Task: among 10 films with (010) faces, find one whose ionisation energy is 4.74 eV, within 0.07 eV. Candidates are computed one after another. We use HSE06@PBE in GPAW. The geometry of each crystal was first relaxed with PBE. The band gap of every candidate is known from earlier calculations. It is shown below.

```json
[
  {"candidate": "Al3As2P(010)", "crystal structure": "Imm2", "film": "18.0 Å", "band gap (eV)": 1.7},
  {"candidate": "Si2Ge3Sn(010)", "crystal structure": "Imm2", "film": "6.1 Å, H-capped", "band gap (eV)": 1.5},
  {"candidate": "AlBN2(010)", "crystal structure": "Cm", "film": "4.1 Å", "band gap (eV)": 2.6},
  {"candidate": "Zn2CdSe2S(010)", "crystal structure": "Cm", "film": "8.1 Å", "band gap (eV)": 2.7},
  {"candidate": "Li2ZrO3(010)", "crystal structure": "C2/c", "film": "4.5 Å", "band gap (eV)": 3.6},
  {"candidate": "AlGa3As2P2(010)", "crystal structure": "Cm", "film": "8.0 Å", "band gap (eV)": 1.9},
  {"candidate": "SiGe5(010)", "crystal structure": "Imm2", "film": "12.1 Å, H-capped", "band gap (eV)": 1.2},
  {"candidate": "Cs4RbF5(010)", "crystal structure": "C2/m", "film": "4.3 Å", "band gap (eV)": 6.2},
  {"candidate": "Cd3TeSeS(010)", "crystal structure": "Imm2", "film": "8.9 Å", "band gap (eV)": 1.8},
  {"candidate": "Al2GaSb3(010)", "crystal structure": "Imm2", "film": "19.8 Å", "band gap (eV)": 1.1}
]
```

Among films with (010) faces, a larger band gap mostly goes with a higher ionisation energy. Earlier results show this. We use it to pick the next candidate.

The first calculation is for Li2ZrO3(010). It yields 5.86 eV. This is too high. So a crystal with a smaller band gap comes next. That is SiGe5(010), with a band gap of 1.2 eV. It gives 4.73 eV. This matches the target of 4.74 eV. The crystal sought is found after two runs.